Which pressure gives YNiBi (half-Heusler) a minimum direct gap of 1.274 eV, within 0.010 eV? Calculations with LDA in GPAW settle this. Only 0, 2, 4 and 8 GPa are available as settings for the runs.

At 0 GPa, the first calculation yields 1.054 eV. Our first run sits at an extreme setting, and its value comes out too low. Only settings on one side remain, so we try 2 GPa next, which gives 1.102 eV. A straight line through the last two points meets the target at roughly 9.2 GPa. At 8 GPa, the nearest setting, we get 1.272 eV. This meets the target of 1.274 eV within the tolerance, which ends the search after three runs.